**Finding the strain along [0001] under uniaxial stress at which GaIn3As4 (R3m) reached a chosen density**

For GaIn3As4 (R3m), we looked for the strain along [0001] under uniaxial stress at which the density was 5.22 g/cm³, give or take 0.01 g/cm³. We ran PBE in VASP at one setting after another. We restricted ourselves to 0, +1.2, +2.4 and +3.6 %, because no calculations could be carried out at any other setting.

The first run, at 0 %, gave 5.26 g/cm³. At this point the value was too high. We knew that stretching a crystal usually lowers its density, so we chose +2.4 % as the next setting, on the side that this pointed to. It gave 5.18 g/cm³. A linear estimate from the last two runs put the target near +1.2 %. We used +1.2 %, the closest setting we could take, and obtained 5.22 g/cm³. That result fell within the tolerance of the target, and we ended the search after three runs.

Here are all of the runs from this walkthrough, listed in the order they were made.

```json
[
  {"strain (%)": 0, "density (g/cm³)": 5.26},
  {"strain (%)": 2.4, "density (g/cm³)": 5.18},
  {"strain (%)": 1.2, "density (g/cm³)": 5.22}
]
```